A mean nearest-neighbour distance of 2.6069 Å, within 0.0010 Å, was sought for In2SeS (P-6m2) by varying the biaxial strain in the (0001) plane. All runs were performed with PBE+D3(BJ) in GPAW. Calculations can be performed only at the following settings: -1.6, -0.8, 0, +0.8 and +1.6 %.

The first run, at 0 %, gave 2.5918 Å.

The result up to this point was too low. This, together with the fact that stretching a crystal usually moves its atoms apart, led to +0.8 % being calculated next, and 2.5990 Å was obtained.

A linear estimate from the last two runs places the target near +1.68 %. The run was made at +1.6 %, the closest setting available, and gave 2.6064 Å.

This lies within the tolerance, and the search was ended after three runs.